Runs with r2SCAN in VASP are used to find the biaxial strain in the (001) plane at which ThAu (Cmcm) reaches a density of 13.54 g/cm³. A deviation of up to 0.01 g/cm³ is accepted. Calculations are available only at 0, +0.5, +1 and +1.5 %.

The first run is at 0 %. It gives 13.65 g/cm³. A result that is too high calls for a change of setting. The change is chosen because stretching a crystal usually lowers its density. +1 % is taken next. It yields 13.54 g/cm³. The result matches the target of 13.54 g/cm³ within the tolerance. No further run is needed.